Runs at different values of the biaxial strain in the (001) plane were performed with rigid-ion Morse in LAMMPS 22 Jul 2025 in order to bring the density of Si2GeSnO8 (P2/m) to 5.494 g/cm³, within 0.007 g/cm³. The set of settings for which runs are possible is limited to -0.75, 0, +0.75 and +1.5 %.

The initial run is performed at −0.75 % and gives 5.545 g/cm³.

It is known that stretching a crystal usually lowers its density. With the value so far too high, +0.75 % was therefore calculated next, giving 5.453 g/cm³.

Assuming a linear dependence between the last two points, the target would be reached at about +0.08 %. At 0 %, the nearest setting available, 5.498 g/cm³ is obtained.

This is within the tolerance of the target, 5.494 g/cm³, and the search was ended after three runs.